Using PW91 in SIESTA 5.4.2, I calculated the density of states near the Fermi level for one candidate at a time, to find which of 10 crystals that contain barium reaches 0.551 states/eV per atom within 0.010 states/eV per atom. The structures were not relaxed in these calculations but had been relaxed with PBE before.

The mean atomic mass is already known for every candidate and is listed below:

<table>
<tr><th>candidate</th><th>structure</th><th>mean atomic mass (u)</th></tr>
<tr><td>BaAlCdSi2</td><td>P3m1</td><td>66.6</td></tr>
<tr><td>Ba2CuTe3</td><td>P-6</td><td>120.2</td></tr>
<tr><td>Ba2TiSnSe6</td><td>Pmm2</td><td>91.5</td></tr>
<tr><td>BaCuP</td><td>P6_3/mmc</td><td>77.3</td></tr>
<tr><td>BaHfTi2O6</td><td>R32</td><td>50.8</td></tr>
<tr><td>BaSrHfNbO6</td><td>F-43m</td><td>59.2</td></tr>
<tr><td>Ba2Pd4Sb3P</td><td>P4mm</td><td>109.7</td></tr>
<tr><td>BaPd2As2</td><td>I4/mmm</td><td>100.0</td></tr>
<tr><td>BaSrMgReO6</td><td>F-43m</td><td>53.1</td></tr>
<tr><td>Ba2Pd4Bi3P</td><td>P4mm</td><td>135.8</td></tr>
</table>

For crystals that contain barium, earlier results indicate that the density of states near the Fermi level is mostly higher where the mean atomic mass is higher. The choice of candidates followed this. For BaSrMgReO6, the first candidate, the result was 0.391 states/eV per atom. This value is too low. A higher mean atomic mass was called for, so I chose BaCuP, at 77.3 u, which gave 0.149 states/eV per atom. With BaCuP the result moved the wrong way, contrary to expectation from the mean atomic mass. Other factors evidently play a part, and I carried on with the search. As the value was too low, I moved to Ba2Pd4Bi3P, whose mean atomic mass of 135.8 u is higher. It gave 0.546 states/eV per atom. This is the crystal sought. The search took three runs in total.